Among 9 crystals of space group Pm, a crystal with a Young's modulus of 253.5 GPa is sought, within a tolerance of 3.0 GPa. Each candidate is calculated in turn, with SevenNet-l3i5 in SevenNet. For each candidate, the volume per atom is available from earlier work and is summarised here.

```
candidate      volume per atom (Å³)
MnCoBi2Sb2                     23.3
Zn2Pb2Se3S                     27.3
Si3Ge11Sn2                     24.5
Mg3CdCo2Te6                    30.6
Ag2PdSn                        18.3
Al2GaInSb2As2                  28.2
Fe3CoB4                         8.0
LaLuY2O6                       14.3
Mg2Zn5CdO8                     12.9
```

The choice is guided by a trend seen in earlier results for crystals of space group Pm: where the volume per atom is larger, the Young's modulus is mostly lower. The search began with Ag2PdSn. Its Young's modulus came out as 52.5 GPa. The result falls short of the target. The next candidate is therefore Mg2Zn5CdO8, whose volume per atom is smaller at 12.9 Å³. Its result was 99.0 GPa. As the value is too low, the search moved to a smaller volume per atom, choosing Fe3CoB4 (8.0 Å³). The calculation gave 254.8 GPa. This identifies the crystal in question, and no further candidates were examined.